### The strain along [001] under uniaxial stress required for a chosen maximum zone-centre phonon frequency without LO shift in CdO (rock salt)

The problem is to find the strain along [001] under uniaxial stress at which the maximum zone-centre phonon frequency without LO shift of CdO (rock salt) reaches 308 cm⁻¹, within 1 cm⁻¹. Calculations with LDA in SIESTA are used to answer it. Runs may be carried out at 0, +0.75, +1.5 and +2.25 %, and at no other settings.

A first calculation at +1.5 % gives a value of 302 cm⁻¹. This value is too low. One run alone cannot show which way to go, so we next calculate at +0.75 %, with the result 296 cm⁻¹. From a linear estimate based on the last two runs, the target should be reached at about +2.25 %. The run at +2.25 %, the nearest possible setting, gives 308 cm⁻¹. With 308 cm⁻¹ at +2.25 %, the target is met. The search required three runs.